## Selecting from crystals that contain aluminium a crystal with a required minimum direct gap

The question in this section is which of 11 crystals that contain aluminium has a minimum direct gap of 1.7 eV, to within 0.1 eV. The minimum direct gap was calculated one candidate at a time with GLLB-SC in GPAW 26.7.0. Prior to the calculations reported here, each structure was relaxed with PBE. The table below gives the mean atomic mass of every candidate, which was known beforehand.

<table>
<tr><th>candidate</th><th>mean atomic mass (u)</th></tr>
<tr><td>AlBAs2 (P-4m2)</td><td>47</td></tr>
<tr><td>VAlO4 (I-4m2)</td><td>24</td></tr>
<tr><td>Al3InN4 (Pm)</td><td>31</td></tr>
<tr><td>Al2S3 (R-3c)</td><td>30</td></tr>
<tr><td>TiAl2PbO6 (I-42m)</td><td>41</td></tr>
<tr><td>AlGa7N8 (Cm)</td><td>39</td></tr>
<tr><td>InAlSb2 (R3m)</td><td>96</td></tr>
<tr><td>Y3Al2BN6 (P3m1)</td><td>35</td></tr>
<tr><td>ZnAl2S4 (spinel)</td><td>35</td></tr>
<tr><td>Al4SbAsP2 (Cm)</td><td>46</td></tr>
<tr><td>InAlN2 (Pmc2_1)</td><td>42</td></tr>
</table>

Previous results indicate that, for crystals that contain aluminium, those with a higher mean atomic mass tend to have a smaller minimum direct gap. I used this to select the candidates.

The first candidate is AlBAs2, and its minimum direct gap comes out as 1.1 eV. The value is below the target, so the next candidate has a lower mean atomic mass. This is Y3Al2BN6 (35 u), which gives 3.3 eV. As this is too high, a crystal with a higher mean atomic mass was needed, and Al4SbAsP2, at 46 u, gives 1.7 eV. Since this is within the tolerance, the search ended here with the crystal that was being looked for, having needed three runs.